Which of 10 crystals of three elements has an effective hole mass of 0.6 mₑ, within 0.1 mₑ? To find out, we calculate the effective hole mass of one candidate after another with PBE in VASP 6.6.1.

The following table lists the minimum direct gap of each candidate, taken from earlier calculations.

```
candidate  structure  minimum direct gap (eV)
Li2WO4        spinel                    4.638
Yb2SO         P4/mmm                    2.142
LiBeSb      P6_3/mmc                    1.453
Zn6HgTe7         R3m                    0.362
AgSbO2        Pmc2_1                    1.083
TaGaO4        Pmc2_1                    2.938
Zn3GeO4         P3m1                    0.973
CaMgTe4       P2_1/c                    1.517
Li3SbO4       Pmn2_1                    2.730
ZnCdSe2        P-4m2                    0.685
```

Among crystals of three elements, a larger minimum direct gap has mostly gone together with a larger effective hole mass in earlier results. The search uses this as a guide.

Starting with Li2WO4, we obtain an effective hole mass of 1.8 mₑ. To bring the value down, we go to a smaller minimum direct gap. The candidate TaGaO4, at 2.938 eV, gives 2.5 mₑ. Contrary to the rule of thumb, TaGaO4 lies further from the target than before. So the minimum direct gap does not decide alone, and we go on. To bring the value down, we go to a smaller minimum direct gap. The candidate ZnCdSe2, at 0.685 eV, gives 0.2 mₑ. From a linear estimate through the last two results, the target lies near a minimum direct gap of 1.077 eV. The closest remaining candidate is AgSbO2, at 1.083 eV, which gives 0.3 mₑ. Following a straight line through the last two results, the target should lie near a minimum direct gap of 2.277 eV. The closest remaining candidate, Yb2SO at 2.142 eV, gives 0.6 mₑ. This is the crystal that was looked for, so the search ends here.